Selecting crystals that contain barium by their density of states near the Fermi level: a worked example

We search 9 crystals that contain barium for one with a density of states near the Fermi level of 0.221 states/eV per atom, within 0.010 states/eV per atom. One candidate at a time is calculated with r2SCAN in GPAW 26.7.0.

The mean atomic mass is known for all candidates and is given below.

```
candidate         structure  mean atomic mass (u)
BaAlGe                P-6m2                    79
BaTiSe3    cubic perovskite                    84
Ba2ZrTaO6            P4/mmm                    64
Ba2NbFeO6            P4/mmm                    52
BaAg5                P6/mmm                   113
BaSrHfVO6             F-43m                    55
BaPt2           cubic Laves                   176
BaHfFe2O6            P4/mmm                    52
Ba2Cu2CS              P-6m2                    74
```

To decide which candidate to try, we use what is known about crystals that contain barium. Earlier results show that those with a higher mean atomic mass mostly have a higher density of states near the Fermi level.

Candidate 1 is BaTiSe3, with a calculated density of states near the Fermi level of 0.298 states/eV per atom. The result is above the target. The next choice is a crystal with a lower mean atomic mass: Ba2ZrTaO6, at 64 u. It gives 0.224 states/eV per atom. This crystal meets the target of 0.221 states/eV per atom within the tolerance. The search ends here, after two runs.